Which biaxial strain in the (100) plane gives SnO (Pmn2_1) a density of 6.03 g/cm³, to a tolerance of 0.01 g/cm³? Runs with CHGNet 0.3.0+D3(BJ) in the chgnet package settle the question. Calculations are available at the following settings only: -1.5, -1, -0.5 and 0 %.

Starting at -1.5 %, one obtains 6.11 g/cm³. The last value was too high, and stretching a crystal usually lowers its density. Accordingly, -0.5 % is tried next and yields 6.03 g/cm³. The result meets the target within the tolerance, and the search stops here, after two runs.